The biaxial strain in the (0001) plane at which AlIn2Sb2As (P3m1) reaches a target mean nearest-neighbour distance

The aim of this experiment is to find the biaxial strain in the (0001) plane at which AlIn2Sb2As (P3m1) has a mean nearest-neighbour distance of 2.6537 Å, with a tolerance of 0.0020 Å. The runs use LDA in CP2K 2026.2. Calculations are available only at the following settings: 0, +1, +2 and +3 %.

At 0 %, the starting point, the calculation gives 2.6357 Å.
So far the result is too low. It is known that stretching a crystal usually moves its atoms apart. The search therefore continues with +2 %, and the calculation returns 2.6507 Å.
The change was in the right sense but too small. A run further along, at +3 %, returns 2.6583 Å.
The target of 2.6537 Å is bracketed by the neighbouring settings +2 % and +3 %, but it is reached by neither of them within the tolerance. The smaller deviation belongs to +2 %, with 2.6507 Å. Drawing a straight line between the two results, the target would lie at about +2.4 %.